The task is set for GaAs (zinc blende). At which strain along [110] under uniaxial stress does its volume per atom come to 23.794 Å³, within 0.020 Å³? Calculations with PBE in ABINIT are used to answer this. Runs are possible only at -0.8, 0, +0.8 and +1.6 %.

The first run is made at +1.6 %. It gives 23.943 Å³. The present value is too high. The side to search is set by a known relation: stretching a crystal usually gives it more volume. Accordingly 0 % is used. It yields 23.727 Å³. From a linear estimate, the target is expected near +0.50 %. So +0.8 % is used, as the closest setting. The result is 23.834 Å³. The target of 23.794 Å³ is bracketed by 0 % and +0.8 %. These settings are neighbours, so nothing lies between them. Neither result is within the tolerance. +0.8 % gives the closest value, 23.834 Å³. The estimate from a straight line between the two is about +0.50 %.